Find, with PBE in GPAW, the strain along [100] under uniaxial stress that gives Si3GeSnC3 (Pmm2) a density of 4.669 g/cm³ within 0.007 g/cm³. The search is restricted to the settings -3, -1.5, 0, +1.5 and +3 %.

Start at -1.5 %, which gives 4.701 g/cm³. The current value is too high. As stretching a crystal usually lowers its density, +1.5 % is the setting to try next. It gives 4.632 g/cm³. A linear estimate puts the target at about -0.1 %, so 0 % is next and gives 4.667 g/cm³. The target of 4.669 g/cm³ is met within the tolerance, and the search stops here.